For Zr2N2O (I4/mmm), we look for the pressure that gives a volume per atom of 16.879 Å³ within 0.020 Å³. The volume per atom is calculated with LDA, using CP2K. Only the following settings can be used in a run: 0, 1.5, 3 and 4.5 GPa.

The first run, at 0 GPa, gives 17.173 Å³. The next run uses 3 GPa and gives 16.870 Å³. This choice follows from two facts: the value so far is too high, and pressure lowers the volume per atom. The value is close enough to the target of 16.879 Å³, so no further run is needed. Interpolated between the runs, the setting that gives exactly 16.879 Å³ is about 2.91 GPa.